## The minimum direct gap of Al2PN (P3m1) as a function of the thickness of a film with (11-20) faces

For Al2PN (P3m1), the goal is a minimum direct gap of 1.987 eV within 0.090 eV, and HSE06 calculations in VASP are used to find the thickness of a film with (11-20) faces that achieves it. The crystal structures used here had been relaxed beforehand with a different method, PBE. Because the runs could be performed only at 3.5, 5.2, 7 and 8.7 Å, the search for the wanted value is restricted to these settings.

At 7 Å, the initial run gives 2.397 eV.

The value is too high. Because one run cannot indicate the direction, a second one at 8.7 Å is needed, and it gives 1.958 eV. The result falls within the tolerance, which ends the search after two runs.